Using r2SCAN in VASP, the mean nearest-neighbour distance of PdPtSe2S2 (single layer) is calculated at several values of the share of S replaced by Te until it comes to 2.28 Å, within 0.01 Å. The calculations are limited to 0, 25, 50, 75 and 100 %, and no other settings are possible.

The first run, at 75 %, gives 2.43 Å. Too high. One run alone does not tell which way to move, so a second run follows at 25 %, giving 2.33 Å.

That moved toward the target without reaching it. Going further, to 0 %, gives 2.28 Å. This is within the tolerance, so the search stops here.